**Searching crystals of space group P3m1 for a given Young's modulus**

I ask which of 10 crystals of space group P3m1 has a Young's modulus of 42 GPa, within 7 GPa, and calculate the Young's modulus for one candidate at a time with PET-OMAD-S in UPET. The mean nearest-neighbour distance of each candidate is known from earlier calculations and is listed below.

| candidate | mean nearest-neighbour distance (Å) |
|---|---|
| Ti2NbCN2 | 2.119 |
| In6Sb2AsP3 | 2.607 |
| In2BSb2P | 2.422 |
| YAlO3 | 1.961 |
| Cd2HgTeS2 | 2.573 |
| Al2InN3 | 1.925 |
| KNa5Sb2 | 3.158 |
| HfGeSnC | 2.258 |
| SrGaSiH | 2.101 |
| CsKSn2P2 | 2.854 |

Earlier results for crystals of space group P3m1 show that those with a larger mean nearest-neighbour distance mostly have a lower Young's modulus, and I use this to guide the choice.

In2BSb2P comes first and gives 66 GPa.

To bring the value down I take In6Sb2AsP3, whose mean nearest-neighbour distance of 2.607 Å is larger. It yields 59 GPa.

Drawing a straight line through the two latest results, I expect the target at a mean nearest-neighbour distance of roughly 3.056 Å. Among those left, KNa5Sb2, at 3.158 Å, is nearest, and I obtain 27 GPa.

A linear estimate from the last two results places the target near a mean nearest-neighbour distance of 2.900 Å. The closest remaining candidate is CsKSn2P2 (2.854 Å). It gives 39 GPa.

The search is complete after four runs, since this is the crystal sought.